The task is to identify which of 15 crystals that contain zirconium has a maximum zone-centre phonon frequency without LO shift within 20.0 cm⁻¹ of 379.2 cm⁻¹, calculating the maximum zone-centre phonon frequency without LO shift with SevenNet-l3i5+D3(BJ) in SevenNet 0.13.0 for one candidate at a time. Earlier calculations already provide the mean nearest-neighbour distance for each candidate. These values are:

| candidate | mean nearest-neighbour distance (Å) |
|---|---|
| Ca2ZrHfO6 (P4/mmm) | 2.22 |
| ZrHfPb2O6 (P4mm) | 2.14 |
| ZrHfSi2N4O2 (P1) | 1.78 |
| BaSrZr2O6 (Pmm2) | 2.23 |
| ZrHfS4 (P-3m1) | 2.55 |
| ZrTiPb2O6 (Amm2) | 2.03 |
| ZrTiZn2O6 (R3) | 1.97 |
| ZrHfSeS5 (Pm) | 2.38 |
| ZrNb2Si3O12 (P1) | 1.70 |
| CeZrS2O2 (R3m) | 2.36 |
| ZrIn2PbO6 (R32) | 2.11 |
| ZrSi5N8 (R-3m) | 1.84 |
| SrCaZr2O6 (Imm2) | 2.16 |
| ZrTiPb2O6 (P4/mmm) | 2.16 |
| Na2La2Zr3O10 (I4/mmm) | 2.12 |

The search draws on a trend seen earlier for crystals that contain zirconium: a larger mean nearest-neighbour distance mostly comes with a lower maximum zone-centre phonon frequency without LO shift.

1. The search begins with ZrNb2Si3O12, which gives 1030.3 cm⁻¹.
2. That is too high, so a crystal with a larger mean nearest-neighbour distance comes next: ZrHfS4, with a mean nearest-neighbour distance of 2.55 Å. It gives 369.1 cm⁻¹.

This crystal fits the requirement within the tolerance, which completes the search after two runs.